### Sifting through crystals of space group P3 for a given effective electron mass

Which of 13 crystals of space group P3 has an effective electron mass of 0.22 mₑ, within 0.02 mₑ? Calculations with r2SCAN in VASP, one candidate at a time, can find out. For every candidate, the band gap is known from previous calculations:

| candidate | band gap (eV) |
|---|---|
| Zn6Te4SeS | 1.26 |
| Si3SnO8 | 4.17 |
| YGaIn4N6 | 1.04 |
| GaIn4BN6 | 0.61 |
| Si2Sb3AsO14 | 2.56 |
| Mg6Te4SeS | 2.62 |
| Na2SnBiAsS6 | 1.16 |
| Ba2SrSi6N2O12 | 5.32 |
| K2SnBiAsS6 | 1.47 |
| ScGaIn4N6 | 1.21 |
| Si3CO8 | 6.33 |
| Sc3Al3GaIn4BN12 | 1.67 |
| HfSi2CO8 | 5.39 |

Among crystals of space group P3, a larger band gap has mostly gone together with a larger effective electron mass in earlier results, and that pattern guides the search.

Starting with Si2Sb3AsO14, the calculation gives 0.48 mₑ.

Too high, then. Next is GaIn4BN6, whose band gap of 0.61 eV is smaller, and it yields 0.09 mₑ.

Going by a straight line through the last two results, the target should sit at a band gap of about 1.26 eV. Next comes Zn6Te4SeS (1.26 eV), giving 0.15 mₑ.

The last two points suggest, along a straight line, a band gap near 2.02 eV. Among those left, Sc3Al3GaIn4BN12 is closest at 1.67 eV, and its result is 0.22 mₑ.

This is the crystal the search was looking for, found after four runs.